Which of 11 crystals that contain sulfur has a heat capacity at 300 K of 21.9 J/(K·mol of atoms), within 0.1 J/(K·mol of atoms)? We calculate the heat capacity at 300 K one candidate at a time with r2SCAN in VASP. The table below lists the known mean atomic mass of each candidate.

| candidate | structure | mean atomic mass (u) |
|---|---|---|
| HgS | P3_221 | 116 |
| Mg2TeS | I-42d | 52 |
| PtSnS4 | P2/m | 74 |
| InS | Pnnm | 73 |
| Cu2HgSiS4 | I-42m | 61 |
| Ca5Se4S | Immm | 55 |
| Mg5Se4S | Immm | 47 |
| MgS | R3m | 28 |
| TlAgS | Pnma | 115 |
| Ba5Se4S | Immm | 103 |
| ZrS2 | Fd-3m | 52 |

Earlier results on crystals that contain sulfur guide the search. In that group, crystals whose mean atomic mass is higher mostly have a higher heat capacity at 300 K.

We start with Cu2HgSiS4, which gives 22.4 J/(K·mol of atoms).

The result exceeds the target. Next comes Mg2TeS, whose mean atomic mass is lower at 52 u, and it yields 22.8 J/(K·mol of atoms).

The rule of thumb fails for Mg2TeS: its result moves away from the target. The mean atomic mass is not all that counts, and the search continues. Since the value is too high, we choose MgS, with a lower mean atomic mass of 28 u, and obtain 21.9 J/(K·mol of atoms).

With this the target 21.9 J/(K·mol of atoms) is reached, and this crystal is our answer. The search uses three runs.